# Ru (hcp): finding the pressure that gives the wanted minimum optical phonon frequency

Goal: a minimum optical phonon frequency of 208.1 cm⁻¹ for Ru (hcp), within 0.6 cm⁻¹, by adjusting the pressure. Calculations: PET-OMAD-S, UPET 0.3.1. Runs are possible at 0, 3, 6 and 9 GPa and at no other settings.

At 0 GPa the result is 207.0 cm⁻¹. Since the starting setting was already an extreme one and the result was too low, I could only move in one direction. The next run, with 3 GPa, gives 210.0 cm⁻¹. I stopped here without a setting that works. The neighbours 0 GPa and 3 GPa give results on either side of 208.1 cm⁻¹, and neither falls within the tolerance. 0 GPa comes closest with 207.0 cm⁻¹. Interpolating linearly between them gives about 1.1 GPa.